Which biaxial strain in the (0001) plane gives Zn6Te3SeS2 (P31m) the mean nearest-neighbour distance we want?

At which biaxial strain in the (0001) plane does the mean nearest-neighbour distance of Zn6Te3SeS2 (P31m) reach 2.4516 Å, within 0.0010 Å? I answer this with PET-OMat-S calculations in UPET 0.3.1. For this exercise, runs are possible at -1.6, -0.8, 0, +0.8 and +1.6 % only.

I start at 0 % and get 2.4664 Å.

The value so far is too high. Since stretching a crystal usually moves its atoms apart, I know which side to search on, and I try -0.8 % next. It gives 2.4593 Å.

Drawing a straight line through the last two results, I expect the target near -1.67 %. I run the closest available setting, -1.6 %, and get 2.4519 Å.

This is within the tolerance of the target, so I stop here after three runs.

The following table gathers the runs described above, listed in the order I ran them.

```json
[
  {"strain (%)": 0, "mean nearest-neighbour distance (Å)": 2.4664},
  {"strain (%)": -0.8, "mean nearest-neighbour distance (Å)": 2.4593},
  {"strain (%)": -1.6, "mean nearest-neighbour distance (Å)": 2.4519}
]
```